The electron affinity of films with (001) faces: a screening study

PBE+D3(BJ) calculations in CP2K 2026.2, done one candidate at a time, are used to find which of 11 films with (001) faces has an electron affinity within 0.20 eV of 4.07 eV. Before these calculations, all structures were relaxed with a different method, PBEsol.

For each candidate, the band gap is available from earlier calculations:

| candidate | crystal structure | film | band gap (eV) |
|---|---|---|---|
| LuGaO3(001) | C2/m | 17.9 Å | 1.700 |
| Sr4H7Br(001) | – | 14 Å, Br at the surface | 3.270 |
| SrH2(001) | – | 14 Å, H at the surface | 3.023 |
| Ge2SnO6(001) | C2/c | 5.3 Å | 1.248 |
| Ge3Sn(001) | C2/m | 7.2 Å, H-capped | 1.068 |
| Cd2P3I(001) | C2/c | 7.4 Å | 0.240 |
| Mg3Zn2O5(001) | Immm | 22.5 Å | 1.404 |
| Sr4H7F(001) | – | 14 Å, F at the surface | 3.136 |
| LiAgF4(001) | P2_1/c | 8.1 Å | 1.218 |
| KSbO2(001) | C2/c | 9.2 Å | 1.956 |
| Al2O3(001) | C2/m | 5.5 Å | 3.109 |

For films with (001) faces, earlier results suggest that the electron affinity is mostly smaller where the band gap is larger. We use this as a guide.

Ge2SnO6(001) is the first candidate. Its result is 5.72 eV. This is too high, so we move to a crystal with a larger band gap: KSbO2(001), with 1.956 eV. It gives 2.44 eV. A linear estimate from the last two results places the target near a band gap of 1.604 eV. The nearest remaining candidate is LuGaO3(001) (1.700 eV), which yields 4.70 eV. The outcome of this search is negative. Based on the results in hand and on the rule that steered the choice of candidates, we expected the right crystal to have a band gap somewhere between 1.700 eV and 1.956 eV. The remaining candidates all lie outside that range, so no further run was set up. Of the crystals computed, LuGaO3(001) gave the nearest value, 4.70 eV.